The aim is a crystal with a minimum direct gap of 3.4 eV, within 0.1 eV, chosen from 16 crystals of space group P3m1. Candidates are calculated one by one with r2SCAN in VASP 6.6.1.

The table below lists the volume per atom of every candidate, taken from earlier calculations.

```json
[
  {"candidate": "MgCdO2", "volume per atom (Å³)": 14.064},
  {"candidate": "SnC", "volume per atom (Å³)": 16.754},
  {"candidate": "Si3Ge2Sn", "volume per atom (Å³)": 23.208},
  {"candidate": "HgPbTeSe", "volume per atom (Å³)": 37.225},
  {"candidate": "Mg4Te2SeS", "volume per atom (Å³)": 28.780},
  {"candidate": "Hg2PbTe2S", "volume per atom (Å³)": 35.205},
  {"candidate": "Zn3Be2HgS6", "volume per atom (Å³)": 18.778},
  {"candidate": "Mg4SiSnO8", "volume per atom (Å³)": 11.215},
  {"candidate": "Zn5SnTe6", "volume per atom (Å³)": 30.823},
  {"candidate": "Pb2SbBr", "volume per atom (Å³)": 38.492},
  {"candidate": "Mg3Zn3TeS5", "volume per atom (Å³)": 22.565},
  {"candidate": "AlGa3Sb4", "volume per atom (Å³)": 29.025},
  {"candidate": "MgS", "volume per atom (Å³)": 22.582},
  {"candidate": "CaZn2CdO4", "volume per atom (Å³)": 14.379},
  {"candidate": "Ga3As2P", "volume per atom (Å³)": 21.902},
  {"candidate": "Cd3SnTeSe3", "volume per atom (Å³)": 32.202}
]
```

Earlier results tell me that, for crystals of space group P3m1, the minimum direct gap mostly goes down when the volume per atom goes up. This guides which candidate I try next.

For AlGa3Sb4, the first candidate, I find 0.4 eV.

Too low, then. I move to Mg4SiSnO8, whose volume per atom is smaller at 11.215 Å³, and get 3.7 eV.

A straight line through the last two results puts the target at a volume per atom of about 12.834 Å³. Of the crystals left, MgCdO2 comes nearest, at 14.064 Å³, and it gives 1.3 eV.

Let me sum up where the search stands after three runs. Judging by the results and the rule I followed, the volume per atom I need lies between 11.215 Å³ and 14.064 Å³. No candidate left untried has a volume per atom in that window. The best I found was 3.7 eV, for Mg4SiSnO8.